**On the shear strain between [0001] and [11-20] required for a given band gap in ZnSiN2 (R-3m)**

Using SIESTA and LDA, a series of runs was performed on ZnSiN2 (R-3m) to locate the shear strain between [0001] and [11-20] at which its band gap equals 2.08 eV within 0.03 eV. The setting may take the values 0, +1.8, +3.6 and +5.4 % and no others.

At 0 %, the initial calculation yields 2.46 eV. With the first run at the outermost setting and its value too high, only settings on the opposite side are left to consider. The next run, at +1.8 %, gives 2.26 eV. According to a straight line through the last two values, the target should be met at roughly +3.4 %. The run at +3.6 %, the nearest setting available, gives 2.08 eV. This value meets the target within the tolerance, and the search is therefore complete.

All of the runs discussed so far are collected in the table below, in chronological order.

| strain (%) | band gap (eV) |
|---|---|
| 0 | 2.46 |
| 1.8 | 2.26 |
| 3.6 | 2.08 |